Which biaxial strain in the (0001) plane gives the wanted mean nearest-neighbour distance for ZrHfMo4N6 (R3)

Question: at which biaxial strain in the (0001) plane does the mean nearest-neighbour distance of ZrHfMo4N6 (R3) come to 2.2016 Å, within 0.0010 Å? I answer it with PBE calculations in VASP 6.6.1. Only -1.6, -0.8, 0, +0.8 and +1.6 % can be computed, so I stay with those.

The first run, at +1.6 %, gives 2.2184 Å. Current result: too high. Because stretching a crystal usually moves its atoms apart, the next setting is 0 %. It gives 2.2071 Å. The last two points, joined by a straight line, put the target near -0.78 %. Closest available: -0.8 %. It gives 2.2015 Å. This result is within the tolerance, so no further runs are needed.